### Setting the density of V2WN3 (P3) by varying the biaxial strain in the (0001) plane

At which biaxial strain in the (0001) plane does the density of V2WN3 (P3) reach 9.29 g/cm³, within 0.02 g/cm³? Runs with PBEsol in VASP 6.6.1 answer this. The choice is limited to -1, 0, +1 and +2 %, since calculations are possible at these settings and at no others.

The first run, at 0 %, gives 9.42 g/cm³. It is known that stretching a crystal usually lowers its density. Because the current value is too high, the next run used +2 % and obtained 9.15 g/cm³. Drawing a straight line through the last two results puts the target near +1.0 %. The run at +1 %, the nearest setting, gives 9.29 g/cm³. This is within the tolerance. The search is complete after three runs.

Each run mentioned above appears in the table below, listed in the order it was made.

```json
[
  {"strain (%)": 0, "density (g/cm³)": 9.42},
  {"strain (%)": 2, "density (g/cm³)": 9.15},
  {"strain (%)": 1, "density (g/cm³)": 9.29}
]
```